### How biaxial strain in the (001) plane controls the in-plane stress of Cd2Hg3Te3Se2 (Imm2)

Goal of this search: an in-plane stress of −0.57 GPa for Cd2Hg3Te3Se2 (Imm2), with a tolerance of 0.10 GPa. The setting varied is biaxial strain in the (001) plane. Calculations use PBEsol in VASP 6.6.1. Only a limited set of settings is available. It consists of -3, -1.5, +1.5 and +3 %.

At −3 %, the first run gives −1.28 GPa. Here the result is too low. It is known that more stretching needs more tensile stress. Following this, we try +1.5 %. It yields 0.57 GPa.

The linear estimate from the last two runs is −1.3 %. Nearest to that is −1.5 %, which gives −0.63 GPa. It meets the tolerance. In total the search took three runs.